# Screening germanium-doped crystals that contain oxygen by substitution energy

There are 9 germanium-doped crystals that contain oxygen to choose from. We want one whose substitution energy is 3.7 eV, to within 0.2 eV. The substitution energy is calculated for each candidate in turn, with VASP at the PBE level.

The change in volume per atom of every candidate is already known from earlier calculations. Here they are.

| candidate | crystal structure | defect | change in volume (%) |
|---|---|---|---|
| Al2SiO5 | Pnma | Ge-doped, cell of 32 atoms | 1.456 |
| GaFe3O6 | R3 | Ge-doped, cell of 40 atoms | 0.033 |
| GaInO3 | P6_3/mmc | Ge-doped, cell of 30 atoms | 1.095 |
| LaAlO3 | I4/mcm | Ge-doped, cell of 40 atoms | 0.761 |
| AlGaO3 | R32 | Ge-doped, cell of 40 atoms | 2.202 |
| Sc2AlGaO6 | R3 | Ge-doped, cell of 40 atoms | 0.878 |
| Ba2SnO4 | I4/mmm | Ge-doped, cell of 35 atoms | -1.986 |
| ZrHfSi2O8 | I-4 | Ge-doped, cell of 24 atoms | 1.735 |
| LuAl2BiO6 | R3 | Ge-doped, cell of 40 atoms | -0.821 |

The choice is guided by earlier results for germanium-doped crystals that contain oxygen. They show that a larger change in volume per atom mostly comes with a higher substitution energy. The first candidate is Ge-doped Ba2SnO4. Its substitution energy comes out as 0.3 eV. This is too low. So we pick a crystal with a larger change in volume per atom: Ge-doped GaFe3O6, at 0.033 %. It gives 0.5 eV. The result is below the target. The next candidate should have a larger change in volume per atom. We take Ge-doped AlGaO3, whose change in volume per atom is 2.202 %, and get 5.7 eV. A straight line through the last two results puts the target at a change in volume per atom of about 1.368 %. Of the remaining candidates, Ge-doped Al2SiO5 comes nearest (1.456 %). It gives 3.6 eV. The result is close enough to the target. So this crystal is the one we wanted.